We searched 8 crystals of space group P4/mmm for one with a longitudinal speed of sound of 3.04 km/s, within 0.09 km/s. Each candidate was calculated in turn with SevenNet-l3i5 in SevenNet 0.13.0. Below, the candidates are listed with their known mean atomic mass.

| candidate | mean atomic mass (u) |
|---|---|
| AlNi5As | 56 |
| Al2NiRu | 53 |
| YCd4BiO4 | 81 |
| BaSrTi2S6 | 51 |
| In2Pd | 112 |
| GaNi5As | 63 |
| Fe2Ni5Pt | 75 |
| ScAlAs2 | 55 |

Among crystals of space group P4/mmm, a higher mean atomic mass mostly goes with a lower longitudinal speed of sound, according to earlier results. This trend guided the search.

The first calculation, for YCd4BiO4, gives 3.62 km/s. The value is too high. The next candidate, In2Pd, has a higher mean atomic mass of 112 u and gives 2.99 km/s. It is therefore the crystal we were looking for. The search took two runs.